Our aim is a band gap of 1.193 eV for Bi2S2O (P4/nmm), within 0.010 eV. The setting to vary is the pressure, and each run is an MVS calculation in VASP 6.6.1. All calculations start from structures relaxed earlier with HSE06+D3. Runs can be done at 0, 2, 4 and 8 GPa, but not at any setting in between or beyond.

A first calculation at 0 GPa yields 1.260 eV.

Starting at one end of the range gave a value above what we want. From here the search can only go one way, so we try 4 GPa. The result is 1.137 eV.

A straight line through the last two runs reaches the target at about 2.2 GPa. The nearest available setting is 2 GPa, which gives 1.193 eV.

This result is close enough, so no further runs are needed.